Which biaxial strain in the (001) plane gives Ti2Si3Ge (C2) a volume per atom of 13.18 Å³, to within 0.05 Å³? Runs with PBEsol in GPAW settle the question. You can run the calculation only at -4.5, -3, -1.5 and 0 %.

You start at 0 % and obtain 14.26 Å³. The current value is too high. From physics we know that stretching a crystal usually gives it more volume, so -3 % is the sensible next choice. It yields 13.54 Å³.

From a linear estimate, the target lies at about -4.5 %. You run the nearest setting, -4.5 %, which gives 13.19 Å³. This lies within the tolerance, so the search stops.